NbVO5 (Cm): setting the band gap by pressure

The question is which pressure brings the band gap of NbVO5 (Cm) to 1.844 eV, within 0.002 eV. Calculations with r2SCAN in VASP 6.6.1 answer it. Structure relaxation used a different method: PBEsol. The available settings are 0, 4, 8, 12 and 16 GPa. No others can be run.

At 0 GPa, the first result is 1.961 eV. The first setting lay at the edge of the range. The resulting value was too high. The search could only continue in one direction. It continued with 4 GPa. The value there is 1.898 eV. The linear estimate from the last two runs is about 7.4 GPa. The closest setting on offer is 8 GPa. The result is 1.864 eV. A straight line through the last two runs reaches the target near 10.4 GPa. The nearest available setting is 12 GPa. It gives 1.845 eV. The result lies within the tolerance. No further runs are needed.

For reference, each run from the steps above is listed here in sequence.

```
pressure (GPa)  band gap (eV)
0                       1.961
4                       1.898
8                       1.864
12                      1.845
```